For FeAsS (P2_1/c), we seek the shear strain between [100] and [010] that brings the band gap to 0.728 eV, allowing a deviation of 0.005 eV. The values come from GPAW calculations with PBE. The structures used here are those obtained from a preceding relaxation with PBEsol. Calculations are available at 0, +2.25, +4.5 and +6.75 % and at no other settings.

The search opens with a run at 0 %, which gives 0.818 eV. Too high a value from the first run, made at the end of the available range, leaves only one direction open. The next run therefore uses +4.5 % and gives 0.755 eV. A linear estimate from the last two results puts the target near +6.4 %. The closest setting that can be used is +6.75 %, where the result is 0.727 eV. With 0.727 eV at +6.75 %, the target of 0.728 eV is reached within the tolerance. The search took three runs.